Problem: at which biaxial strain in the (001) plane does the in-plane stress of Cs4As3Cl3 (Cm) reach 0.133 GPa, within 0.020 GPa? Calculations with PBE+D3 in CP2K answer this. The calculations are restricted to the settings -2, -1, +1 and +2 %.

At +1 %, the first run yields 0.056 GPa. The current result is too low. It is known that more stretching needs more tensile stress. The search therefore moves to +2 %, which yields 0.128 GPa. The deviation from the target 0.133 GPa is within the tolerance. The search ends here.